We searched 17 crystals that contain magnesium for a crystal whose effective hole mass equals 1.91 mₑ to within 0.03 mₑ, calculating one candidate at a time with GLLB-SC in GPAW 26.7.0. Prior to these calculations, the structures were relaxed with PBEsol.

Values of the band gap from earlier calculations are given for all candidates in the table that follows.

<table>
<tr><th>candidate</th><th>structure</th><th>band gap (eV)</th></tr>
<tr><td>Mg2PBr</td><td>P-6m2</td><td>2.886</td></tr>
<tr><td>MgCd2HgTe4</td><td>Cm</td><td>1.497</td></tr>
<tr><td>BaMg2Bi2</td><td>P-3m1</td><td>1.545</td></tr>
<tr><td>MgZn5Te3S3</td><td>P3m1</td><td>1.115</td></tr>
<tr><td>MgSiAs2</td><td>Pna2_1</td><td>2.515</td></tr>
<tr><td>Mg2SiGeN4</td><td>P2_1</td><td>5.748</td></tr>
<tr><td>MgCdHgTe3</td><td>P3m1</td><td>0.901</td></tr>
<tr><td>Mg2Cd4Te5Se</td><td>Pmm2</td><td>2.139</td></tr>
<tr><td>Mg3HgSeS3</td><td>P3m1</td><td>2.551</td></tr>
<tr><td>MgHgS2</td><td>P-4m2</td><td>2.435</td></tr>
<tr><td>MgCdSe2</td><td>P3m1</td><td>2.697</td></tr>
<tr><td>MgPbS2</td><td>Pmmn</td><td>2.116</td></tr>
<tr><td>Mg2ZnO3</td><td>I4/mmm</td><td>4.513</td></tr>
<tr><td>MgZn3Se2S2</td><td>P3m1</td><td>3.140</td></tr>
<tr><td>Mg4ZnCdAs4</td><td>Pm</td><td>1.208</td></tr>
<tr><td>MgCdSeS</td><td>P3m1</td><td>3.247</td></tr>
<tr><td>MgZn5S6</td><td>P3m1</td><td>3.947</td></tr>
</table>

Earlier results for crystals that contain magnesium had shown a tendency for those with a larger band gap to have a larger effective hole mass as well, and the search made use of this. A first calculation for MgCdHgTe3 yielded an effective hole mass of 0.16 mₑ. The next candidate, Mg2SiGeN4, was chosen for its larger band gap of 5.748 eV, because the previous value was too low. It gave 1.93 mₑ. This value agreed with the target of 1.91 mₑ within the tolerance, and the crystal was taken as the one sought.